### Adjusting pressure to reach a chosen minimum direct gap in CO2 (Pbcn)

Goal: a minimum direct gap of 8.446 eV (tolerance 0.020 eV) for CO2 (Pbcn), by adjusting the pressure. Method: HSE06+D3 in VASP 6.6.1. Only the settings 0, 1.5, 3, 4.5 and 6 GPa are open to me for calculations.

The first run, at 3 GPa, gave 8.537 eV.

With the value too high and only one run done, I chose 0 GPa as a probe. It gave 8.345 eV.

The linear estimate from the two latest runs is 1.6 GPa. Taking the nearest setting, 1.5 GPa, I obtained 8.441 eV.

The result lies within the tolerance of the target, so no further runs are needed.

The table below lists all runs described above in the order in which I made them.

| pressure (GPa) | minimum direct gap (eV) |
|---|---|
| 3 | 8.537 |
| 0 | 8.345 |
| 1.5 | 8.441 |